Which of 11 crystals that contain silicon has a minimum direct gap of 0.965 eV, within 0.200 eV? We calculate the minimum direct gap for one candidate at a time, with HSE06 in VASP. PBEsol provides the relaxed structures. The calculations here start from them.

We already know the mean atomic mass for each candidate:

```
candidate   structure  mean atomic mass (u)
Mg4SiSnO8        P3m1                  26.6
Si2N2O         Cmc2_1                  20.0
Si3CO8             C2                  18.7
HfSi5N8         F-43m                  30.8
Si2Ge3SnN8         Pm                  36.1
Fe2Si3          P-4c2                  39.2
SiGe5           I-4m2                  65.2
ZrSi2SnO8       I-4m2                  32.8
Si3GeSn2N8         Pm                  36.2
HfTiSi2O8       I-4m2                  34.2
Zr3SiO8          R-3m                  35.8
```

For crystals that contain silicon, earlier results link the two properties: when the mean atomic mass is higher, the minimum direct gap is mostly smaller. We choose candidates with this in mind.

1. First we calculate Si3CO8. We get 7.860 eV.
2. Above the target. Next comes SiGe5, with a higher mean atomic mass of 65.2 u. It gives 1.102 eV.

This is the crystal we are looking for, so the search ends.